This section identifies which of 13 crystals that contain scandium has a Young's modulus of 392.46 GPa, within 10.00 GPa. We calculated candidates one by one with PET-OMAD-S in UPET 0.3.1. Earlier calculations provide the formation energy for all candidates. The table lists them.

```json
[
  {"candidate": "MgScZr6Si8", "structure": "C2", "formation energy (eV/atom)": -0.872},
  {"candidate": "Sc3GaInN5", "structure": "Imm2", "formation energy (eV/atom)": -1.217},
  {"candidate": "ScVSiGe", "structure": "Pm", "formation energy (eV/atom)": -0.582},
  {"candidate": "ScGaIn2N4", "structure": "R-3m", "formation energy (eV/atom)": -0.443},
  {"candidate": "ScTaC2", "structure": "R-3m", "formation energy (eV/atom)": -0.764},
  {"candidate": "Sc4AlN5", "structure": "I4/mmm", "formation energy (eV/atom)": -1.887},
  {"candidate": "Y2Sc2InN5", "structure": "R3m", "formation energy (eV/atom)": -1.519},
  {"candidate": "Sc2GaN3", "structure": "P-3m1", "formation energy (eV/atom)": -1.440},
  {"candidate": "ScNbSi2", "structure": "Pmc2_1", "formation energy (eV/atom)": -0.806},
  {"candidate": "ScIn2N3", "structure": "P-3m1", "formation energy (eV/atom)": -0.575},
  {"candidate": "Sc4Al3InN8", "structure": "P2/m", "formation energy (eV/atom)": -1.400},
  {"candidate": "CaSc2Ge2", "structure": "P4mm", "formation energy (eV/atom)": -0.436},
  {"candidate": "ScSb", "structure": "rock salt", "formation energy (eV/atom)": -0.993}
]
```

Among crystals that contain scandium, a higher formation energy mostly goes with a lower Young's modulus, according to earlier results. This trend guided the search. The first candidate is ScGaIn2N4. Its Young's modulus is 244.37 GPa. The result falls short of the target. ScSb, with its lower formation energy of -0.993 eV/atom, gives 92.57 GPa. ScSb does not follow the rule of thumb, since its result lies further from the target. The formation energy is not the only factor. To raise the result, we chose Sc4AlN5, whose formation energy is lower (-1.887 eV/atom). This gives 390.06 GPa. Its value matches 392.46 GPa within the tolerance, so this crystal is the one we looked for.